At which share of Ge replaced by Si does the density of states near the Fermi level of ZrFe6Ge6 (P6/mmm) reach 1.015 states/eV per atom, within 0.005 states/eV per atom? This was determined by LDA calculations in VASP 6.6.1. The geometries were taken from an earlier relaxation performed with PBEsol. Only the following settings can be computed: 0, 16.7, 50, 83.3 and 100 %.

The value obtained at 0 %, the starting point, is 1.039 states/eV per atom. The value from the first run, taken at an end of the range, was too high. Since the search cannot go further in that direction, it proceeds to 50 %, where the value is 0.980 states/eV per atom.

The last two runs, joined by a straight line, point to approximately 20 %. At 16.7 %, the closest available setting, the value is 1.016 states/eV per atom. The search ends at 16.7 %, where the value of 1.016 states/eV per atom meets the target. In total, three runs were needed.